Selecting from films that contain silicon by work function

Which of 9 films that contain silicon has a work function of 4.782 eV within 0.030 eV? The work function is calculated with LDA in CP2K 2026.2, one candidate at a time.

Values of mean nearest-neighbour distance for all candidates, taken from earlier calculations, are as follows.

```
candidate       crystal structure                     film  mean nearest-neighbour distance (Å)
Ti5Al2Si3(010)                  –   9 Å, Al at the surface                                2.464
Ti2SiGe(100)                 C2/m                    4.3 Å                                2.589
NiSi2(111)               fluorite                   15.7 Å                                2.294
CoNiSi4(11-20)               R-3m                    5.7 Å                                2.272
Ti2SiGe3(100)                  C2                    8.7 Å                                2.535
MoSi2(110)                 I4/mmm                    9.1 Å                                2.516
VSi2(0001)                 P6_222                   10.5 Å                                2.449
Zr5Ga9Si6(100)                  –  10 Å, Si at the surface                                2.655
CoNi3Si2(010)              P2_1/m                    5.5 Å                                2.256
```

For films that contain silicon, earlier results indicate that the work function is mostly smaller where the mean nearest-neighbour distance is larger. This guides the choice. For the first candidate, Ti5Al2Si3(010), the work function is 4.300 eV. A smaller mean nearest-neighbour distance should raise the result, so CoNiSi4(11-20) (2.272 Å) is calculated next, giving 5.061 eV. A larger mean nearest-neighbour distance should lower the result, so VSi2(0001) (2.449 Å) is calculated next, giving 4.576 eV. The value falls short of the target, so NiSi2(111), with a smaller mean nearest-neighbour distance of 2.294 Å, comes next and gives 4.626 eV. Based on the results so far and the search rule, the wanted crystal should have a mean nearest-neighbour distance between 2.272 Å and 2.294 Å, but none of the untried candidates falls in this range. The closest result was that of NiSi2(111), 4.626 eV.